**Screening crystals that contain magnesium for a given minimum direct gap**

Among 10 crystals that contain magnesium, one with a minimum direct gap of 8.85 eV, within 0.10 eV, is sought. Calculations use HSEsol in VASP 6.6.1, for one candidate at a time. Before these calculations, the structures were relaxed with a different method, PBE.

We already know the mean atomic mass of every candidate. The values are listed here.

<table>
<tr><th>candidate</th><th>structure</th><th>mean atomic mass (u)</th></tr>
<tr><td>MgGeN2</td><td>P3m1</td><td>31.2</td></tr>
<tr><td>MgCdSe2</td><td>P3m1</td><td>73.7</td></tr>
<tr><td>MgZn5Cd2Se8</td><td>P3m1</td><td>75.5</td></tr>
<tr><td>MgZnTe2</td><td>Pmn2_1</td><td>86.2</td></tr>
<tr><td>MgGeO3</td><td>C2/c</td><td>29.0</td></tr>
<tr><td>MgGeN2</td><td>R-3m</td><td>31.2</td></tr>
<tr><td>MgZn3O4</td><td>Pm</td><td>35.6</td></tr>
<tr><td>MgF2</td><td>fluorite</td><td>20.8</td></tr>
<tr><td>MgTiO3</td><td>R3c</td><td>24.0</td></tr>
<tr><td>Mg6Te2SeS3</td><td>P31m</td><td>48.0</td></tr>
</table>

Earlier work on crystals that contain magnesium shows a trend. A higher mean atomic mass mostly comes with a smaller minimum direct gap. The next candidate is chosen with this in mind.

First comes MgCdSe2. Its result is 2.14 eV. Since the result is too low, MgF2 comes next. Its mean atomic mass of 20.8 u is lower. The calculation gives 8.90 eV. This is the crystal that was sought.